Target ionisation energy within films with (100) faces

Target: an ionisation energy of 7.841 eV within 0.200 eV, among 11 films with (100) faces. Each candidate is calculated in turn with LDA in SIESTA. Prior structure relaxation: r2SCAN.

From previous calculations, the candidates have the following band gaps:

```
candidate         crystal structure    film  band gap (eV)
ZnSiN2(100)                  Pna2_1   7.9 Å           2.19
CsAg3S2(100)                   C2/m   7.3 Å           0.94
Ga2SeS(100)                  Pmn2_1   9.3 Å           1.09
Sr2HfSnO6(100)                 I4/m   5.7 Å           2.96
Ga3Sb2P(100)                   Imm2   6.2 Å           0.16
Sr2Ca2BiSbO(100)               I4mm   9.5 Å           0.47
Ba2Sr2P2O(100)               I4/mmm   4.8 Å           1.45
SiO2(100)                    rutile  10.5 Å           4.65
Ca4Bi2O(100)                 I4/mmm   4.7 Å           1.06
TaAlO4(100)                    C2/m   5.8 Å           4.13
Pb4TeSeS2(100)                 C2/m   7.0 Å           0.42
```

The search is guided by earlier results for films with (100) faces: where the band gap is larger, the ionisation energy is mostly higher as well.

Starting with Ba2Sr2P2O(100): ionisation energy 1.776 eV. Below the target, so a larger band gap is tried next. TaAlO4(100), at 4.13 eV, gives 7.881 eV. Match found after two runs: this crystal meets 7.841 eV within tolerance.